# Selecting by elastic constant C44 among crystals of space group I4/mmm that contain iridium

In this section I look among 9 crystals of space group I4/mmm that contain iridium for one whose elastic constant C44 is 57.27 GPa, to within 4.00 GPa. Each candidate was calculated in turn with MACE-MPA-0, using MACE. Earlier calculations provide the formation energy of every candidate, and I collect them here.

| candidate | formation energy (eV/atom) |
|---|---|
| Cu2Ir | 0.149 |
| Co4IrSi10 | -0.488 |
| CuIr2 | 0.104 |
| Co2Ir | 0.068 |
| Co4Ir | 0.063 |
| Ir2Si2Ge | -0.346 |
| V7Ir | -0.251 |
| NiCuIr2 | 0.152 |
| Fe4Ni4Ir | -0.029 |

In earlier results for crystals of space group I4/mmm that contain iridium, the formation energy and the elastic constant C44 have mostly risen together, a higher formation energy going with a higher elastic constant C44. I follow this trend in picking the next candidate.

I began with Cu2Ir, for which the elastic constant C44 comes out as 98.54 GPa.

As the value is too high, I went on to Fe4Ni4Ir, whose formation energy of -0.029 eV/atom is lower. The calculation gives 112.02 GPa.

The result for Fe4Ni4Ir does not follow the rule of thumb and lies further from the target. The formation energy is therefore not the only factor, and I continue. As the value is too high, I went on to Ir2Si2Ge, whose formation energy of -0.346 eV/atom is lower. The calculation gives 37.70 GPa.

The straight line through the previous two points meets the target at a formation energy near -0.263 eV/atom. I chose V7Ir, at -0.251 eV/atom, as the nearest remaining candidate and found 57.89 GPa.

The search is over: this is the crystal that meets the target of 57.27 GPa.